### Which of the crystals that contain nitrogen has the wanted minimum direct gap

LAK calculations in VASP 6.6.1 are used to find, among 10 crystals that contain nitrogen, one with a minimum direct gap of 2.514 eV. A result within 0.100 eV counts as a match. Candidates are calculated one by one. The crystal structures had been relaxed with PBE before these calculations. The mean atomic mass is available for all candidates before the search. The list follows.

```
candidate  structure  mean atomic mass (u)
Hf2SiN4        I-42d                 63.01
Al4In4P7N         Cm                 49.88
Si2PbN4        I-42d                 45.63
Y2Sc2GaN5        R3m                 40.75
Sc3InN4         R-3m                 38.21
AlB3N4          P3m1                 14.43
Ga2In3BN6       P3m1                 48.23
Al4InN5          R3m                 29.28
CdGeAsN         P3m1                 68.49
ScAl2InN4        I-4                 33.72
```

Within crystals that contain nitrogen, the minimum direct gap is mostly smaller where the mean atomic mass is higher. Earlier results show this trend. It guides which candidate comes next.

The first run is for ScAl2InN4. Its minimum direct gap is 3.477 eV. Too high. Si2PbN4 is chosen next for its higher mean atomic mass of 45.63 u. The result is 1.477 eV. The last two points, joined by a straight line, reach the target near a mean atomic mass of 39.45 u. Sc3InN4 is the nearest candidate left (38.21 u). It gives 2.271 eV. Search closed without a match after three runs. The results so far and the search rule put the wanted mean atomic mass between 33.72 u and 38.21 u. No untried candidate has a mean atomic mass in that interval. The closest result was that of Sc3InN4, at 2.271 eV.